Using r2SCAN in GPAW, we look for the thickness of a film with (001) faces that brings the band gap of MgC2 (I4/mmm) to 2.345 eV, with a tolerance of 0.030 eV. The available settings are limited to 8.4, 11.2, 14.1 and 16.9 Å.

The first run, at 8.4 Å, gives 2.966 eV. The value from the first run, made at one end of the range of settings, is too high. The remaining candidates all lie on one side of it. Taking 14.1 Å next, we get 2.468 eV.

The last step went the right way but not far enough, so we go on to 16.9 Å. It gives 2.347 eV. This lies within the tolerance around the target of 2.345 eV, and the search stops after three runs.

For reference, here are all of these runs again, in the order they were carried out.

```
thickness (Å)  band gap (eV)
8.4                    2.966
14.1                   2.468
16.9                   2.347
```